Which of 13 crystals of three elements has a Debye temperature of 310 K within 10 K? To answer this, the Debye temperature was calculated candidate by candidate using PBE in VASP.

Values of the mean nearest-neighbour distance from earlier calculations are collected below for all candidates.

| candidate | structure | mean nearest-neighbour distance (Å) |
|---|---|---|
| Al2NiCu | P4/mmm | 2.5253 |
| BaCdO2 | P4/mmm | 2.6197 |
| KCuO | P4/mmm | 2.1614 |
| CsTlBr2 | P-3m1 | 3.4913 |
| InCuO2 | R-3m | 1.9425 |
| Sr2PH | P4/mmm | 2.6838 |
| ZrHf3O8 | Immm | 2.0962 |
| Al3CoRh2 | P-3m1 | 2.5303 |
| K2BaS2 | P-3m1 | 3.1203 |
| LiScF4 | R-3m | 2.1237 |
| LiIn2Pd | Heusler | 2.8757 |
| Zn4S3O | P-43m | 2.1761 |
| Ga3InP4 | P-43m | 2.4183 |

Earlier results for crystals of three elements show that those with a larger mean nearest-neighbour distance mostly have a lower Debye temperature. This trend guided the choice of candidates.

For LiScF4, the first candidate, the calculated Debye temperature is 411 K. The result is too high. The next candidate, Al2NiCu, has a larger mean nearest-neighbour distance (2.5253 Å) and gives 468 K. Against the rule of thumb, Al2NiCu lies further from the target. Other factors than the mean nearest-neighbour distance evidently matter. The search continues. To lower the result, a candidate with a larger mean nearest-neighbour distance was selected: K2BaS2, with 3.1203 Å. It gives 222 K. A straight line through the last two points reaches the target at a mean nearest-neighbour distance of about 2.9075 Å. Among the candidates not yet calculated, LiIn2Pd (2.8757 Å) is closest and yields 232 K. The result is too low. The next candidate, BaCdO2, has a smaller mean nearest-neighbour distance (2.6197 Å) and gives 308 K. This crystal meets the criterion, and the search stops here.